The aim was a maximum zone-centre vibration frequency of 952 cm⁻¹ for Si3Ge3N8 (Pm), with a tolerance of 7 cm⁻¹, reached by varying the share of Si replaced by Sn. All runs were done in the unnamed code at the PBEsol level. Runs were available for 0, 33.3, 66.7 and 100 %, and only for these.

The search began at 0 %, which gave 994 cm⁻¹.

The first run used a setting at one end of the range and gave a value that was too high. The search therefore moved to the only side left and tried 66.7 %, which gave 930 cm⁻¹.

A straight line through the last two runs reached the target at about 44 %. The nearest available setting was 33.3 %, which gave 956 cm⁻¹.

The result lay within the tolerance of the target, so no further runs were made.